Which of 16 crystals that contain sulfur has a band gap of 3.38 eV, within 0.10 eV? I worked through them one at a time with PBE+D3 calculations in CP2K. I took the crystal structures from an earlier relaxation with PBEsol and did not relax them again.

The mean atomic mass is already known for every candidate, as listed below.

| candidate | structure | mean atomic mass (u) |
|---|---|---|
| Zn2SeS | R3m | 60.45 |
| Mg2ZnS3 | P-3m1 | 35.03 |
| Zn2SeS | P3m1 | 60.45 |
| Li2S | Pn-3m | 15.31 |
| KHS | P2_1/m | 24.06 |
| Mg2Zn2CdS5 | R3m | 45.21 |
| Si2SeS3 | C2 | 38.55 |
| SnS2 | Fd-3m | 60.94 |
| AlGaAg2Se2S2 | P-4 | 66.81 |
| SiSeS | I2_12_12_1 | 46.37 |
| ZnHg2Te2S | Imm2 | 125.64 |
| In2TeS2 | I4/mmm | 84.27 |
| SiS2 | I-42d | 30.74 |
| Zn2Cd2SO3 | P4/mmm | 54.45 |
| Mg3Zn5Se4S4 | Pm | 52.75 |
| Ga2TeS2 | I4/mmm | 66.23 |

Earlier results for crystals that contain sulfur suggest that the band gap is mostly smaller when the mean atomic mass is higher. That guided my choice.

I began with SiS2. Its band gap comes out at 3.06 eV. The value is too low, so KHS is tried next for its lower mean atomic mass of 24.06 u. It gives 3.38 eV. This is the one, and the search ends here.